The question is which of 10 crystals with the Heusler structure has a transverse speed of sound of 1.8 km/s, within 0.1 km/s. I calculate the transverse speed of sound with PET-OMAD-S in UPET 0.3.1, one candidate at a time. I start from the known mean atomic mass of the candidates, listed here.

```
candidate  mean atomic mass (u)
TiAlCu2                    50.5
MgScAg2                    71.3
VAlFe2                     47.4
YCu2Sn                     83.7
MgScAu2                   115.8
TiAlNi2                    48.1
YInPd2                    104.1
LuPd2Sn                   126.6
RuWMo2                    119.2
HfAlPd2                   104.6
```

The choice follows a trend from earlier results for crystals with the Heusler structure: a higher mean atomic mass mostly comes with a lower transverse speed of sound.

First comes MgScAg2. Its transverse speed of sound is 2.2 km/s. The value is too high. Next is YCu2Sn, with a higher mean atomic mass of 83.7 u, and it gives 2.0 km/s. A linear estimate places the target at a mean atomic mass near 96.1 u. Among the remaining crystals, YInPd2 with 104.1 u is closest. It gives 1.8 km/s. It falls within the tolerance, so this crystal is the one, found after three runs.